My target is a static permittivity of 8.1 for ZnCdF4 (Cmmm), with a tolerance of 0.1. I vary the strain along [100] under uniaxial stress and calculate each setting with PBEsol in VASP 6.6.1. My runs are restricted to -3, -2, -1 and 0 %.

At 0 % I get 7.8. First run: extreme setting, value too low. Remaining settings lie on one side. Run at -2 % gives 8.4. A straight line through the last two runs reaches the target at about -1.0 %. The nearest available setting is -1 %, which gives 8.1. That is close enough to the target of 8.1, and the search ends here.

For reference, here are the runs from this report in the order in which I carried them out.

```
strain (%)  static relative permittivity
0                                    7.8
-2                                   8.4
-1                                   8.1
```